### ZnO (wurtzite): the share of O replaced by S required for a specified lattice parameter c

To locate the share of O replaced by S giving a lattice parameter c of 5.200 Å (within 0.050 Å) for ZnO (wurtzite), a series of HSE06 calculations was run in the unnamed plane-wave code. The grid of settings comprised 0, 12.5, 50, 75 and 100 % only.

The search began at 50 %, where the value was 5.754 Å. As the first result lay above the target and its dependence on the setting was not yet known, the next run was made at 12.5 %. This gave 5.350 Å. Proceeding further in the same direction, to 0 %, gave 5.223 Å. This lay close enough to the target of 5.200 Å, and the search stopped after three runs.